### Which biaxial strain in the (110) plane gives TlPd3 (I4/mmm) the wanted density

Question: at which biaxial strain in the (110) plane does the density of TlPd3 (I4/mmm) reach 13.332 g/cm³, within 0.009 g/cm³? Answered by calculations with MS2 in VASP. Only the following settings are open for runs: 0, +0.5, +1 and +1.5 %.

The first calculation, at 0 %, yields 13.443 g/cm³. The value is too high. Stretching a crystal usually lowers its density, so the search moves to +0.5 %, which gives 13.387 g/cm³. The last two runs, joined by a straight line, put the target near +0.99 %. At +1 %, the nearest setting, the result is 13.329 g/cm³. The target was 13.332 g/cm³, and this result is within tolerance. Done.